In this example, the biaxial strain in the (100) plane is sought at which the density of AlWO4 (C2/m) reaches 7.43 g/cm³, within 0.01 g/cm³. The question is answered by calculations with PBEsol in VASP. Runs are restricted to a fixed set of settings, namely 0, +1, +2 and +3 %.

The first run is made at +1 %, and a value of 7.58 g/cm³ is obtained. A value that is too high has been obtained. As stretching a crystal usually lowers its density, the next run is made at +3 %. This run yields 7.43 g/cm³. The difference from the target, 7.43 g/cm³, is now within the tolerance, so the search can be ended.